Here we want to know what biaxial strain in the (001) plane brings the volume per atom of ZrTa3Si2 (Pmc2_1) to 17.39 Å³, within a tolerance of 0.05 Å³. Each step is a calculation with PET-MAD-S 1.6 using UPET 0.3.1. You cannot pick any value you like here. Runs are possible at -1.5, 0, +1.5 and +3 %, and at no other settings.

The first calculation, at 0 %, gives 16.73 Å³.

So far the value is too low. Since stretching a crystal usually gives it more volume, the next setting should lie on the side this points to, so we try +3 %. It gives 17.36 Å³. That is within the tolerance of the target, so the search is finished.